A maximum zone-centre phonon frequency without LO shift of 177 cm⁻¹, to within 20 cm⁻¹, is the aim of a search among 11 crystals of space group Fm-3m. Candidates are calculated one at a time with PBE in SIESTA.

For each candidate, the mean nearest-neighbour distance from earlier calculations is shown in the table.

```
candidate,mean nearest-neighbour distance (Å)
Ca2FeH6,1.7984
Ba2YNbO6,2.2365
LiScAg2Cl6,2.6601
Ca3In,3.4939
ZrNbCl6,2.4440
ZrVCl6,2.4486
Li3Pb,2.9108
ScF3,2.3175
ZrTaCl6,2.4192
K2NbSbO6,2.1761
Cu3Ir,2.5511
```

Earlier results for crystals of space group Fm-3m indicate that a larger mean nearest-neighbour distance mostly comes with a lower maximum zone-centre phonon frequency without LO shift, and the candidates are chosen with this in mind.

The first candidate is ZrVCl6, for which a maximum zone-centre phonon frequency without LO shift of 362 cm⁻¹ is obtained. This is too high, so a crystal with a larger mean nearest-neighbour distance is taken next: LiScAg2Cl6, with 2.6601 Å. It gives 325 cm⁻¹. As the value is too high, Li3Pb is calculated next, its mean nearest-neighbour distance being larger at 2.9108 Å. The result is 356 cm⁻¹. Contrary to the rule of thumb, Li3Pb gives a value further from the target, which shows that the mean nearest-neighbour distance is not the only factor. The search goes on. Since the target has been exceeded, Ca3In is chosen for its larger mean nearest-neighbour distance of 3.4939 Å, and it gives 182 cm⁻¹. The target is met by this crystal, so no further candidates are examined.